For MgZnCd3Te5 (Cm), the biaxial strain in the (001) plane was sought at which the in-plane stress equals 0.927 GPa to within 0.090 GPa, using SevenNet 0.13.0 with SevenNet-l3i5. Of all conceivable settings, runs are possible only at -2, -1, +1 and +2 %.

An initial calculation at -2 % resulted in -0.951 GPa. As the result is too low and more stretching needs more tensile stress, the search was moved accordingly. With +1 %, 0.450 GPa was obtained. A straight line through the last two runs reaches the target at about +2.0 %. The nearest available setting, +2 %, gave 0.885 GPa. The target of 0.927 GPa is thereby met within the tolerance, and the search was stopped.